### Choosing the biaxial strain in the (001) plane that gives Mg2SiO4 (spinel) a wanted c-axis lattice thermal conductivity at 300 K

At which biaxial strain in the (001) plane does the c-axis lattice thermal conductivity at 300 K of Mg2SiO4 (spinel) come to 29.0 W/(m K), within 0.3 W/(m K)? This is answered with calculations in VASP, using PBEsol. We can run calculations at the following settings only: -1.6, -0.8, +0.8 and +1.6 %.

A first calculation at -1.6 % yields 33.1 W/(m K). With the starting setting at the edge of what is available and its result above the target, the search can only proceed in one direction. It moves to +0.8 %, where the calculation returns 29.0 W/(m K). This is within the tolerance of the target. The search stops here.